Crystals of space group R3m: screening by maximum zone-centre phonon frequency without LO shift

The aim is to find which of 8 crystals of space group R3m has a maximum zone-centre phonon frequency without LO shift of 422.7 cm⁻¹, within 20.0 cm⁻¹. The maximum zone-centre phonon frequency without LO shift is calculated for one candidate at a time with PET-MAD-S 1.6 in UPET.

Earlier calculations give the following values of mean nearest-neighbour distance for the candidates.

| candidate | mean nearest-neighbour distance (Å) |
|---|---|
| NaBiSeS | 2.90 |
| Zn3Cd5SeS7 | 2.44 |
| Al5Sb2As2P | 2.48 |
| Mg5Te3Se2 | 2.67 |
| Nb5Ge2SnC2 | 2.29 |
| ZrSiGe2 | 2.47 |
| Zn4Te3Se | 2.57 |
| ScTiCN | 2.18 |

Among crystals of space group R3m, earlier calculations indicate that those with a larger mean nearest-neighbour distance generally have a lower maximum zone-centre phonon frequency without LO shift, and the selection was made on this basis. ScTiCN is calculated first and gives 704.0 cm⁻¹. To lower the result, a candidate with a larger mean nearest-neighbour distance is selected: Al5Sb2As2P (2.48 Å), giving 422.9 cm⁻¹. This crystal is therefore the one sought.